The question is which of 10 crystals that contain oxygen has a band gap of 1.0 eV, within 0.1 eV. The band gap is calculated with optB86b-vdW in VASP 6.6.1, one candidate at a time.

Previously calculated values of the formation energy are shown below. Each row is one candidate.

| candidate | structure | formation energy (eV/atom) |
|---|---|---|
| Y3GaO | Pm-3m | -1.5544 |
| Si3GeO8 | P2/m | -2.6012 |
| Ga3In3WO12 | R3 | -1.9342 |
| PbTiO3 | cubic perovskite | -2.5514 |
| AlInO3 | cubic perovskite | -2.0896 |
| LaYV2O8 | I-4 | -3.2372 |
| Zr2SiGeO8 | Cmm2 | -2.8726 |
| Y3AlO | Pm-3m | -1.5113 |
| ZrGeO4 | P-4m2 | -2.5282 |
| TcO2 | fluorite | -1.3678 |

Among crystals that contain oxygen, a higher formation energy usually goes with a smaller band gap. The search uses this to pick the next candidate. The first candidate is AlInO3. Its band gap comes out as 0.0 eV. The last result is too low. A lower formation energy should help, so PbTiO3 (-2.5514 eV/atom) is calculated. It gives 1.6 eV. A straight line through the last two results puts the target at a formation energy of about -2.3782 eV/atom. Of the crystals left, ZrGeO4 comes nearest, with -2.5282 eV/atom. It gives 1.0 eV. The search is complete after three runs. This crystal meets the target.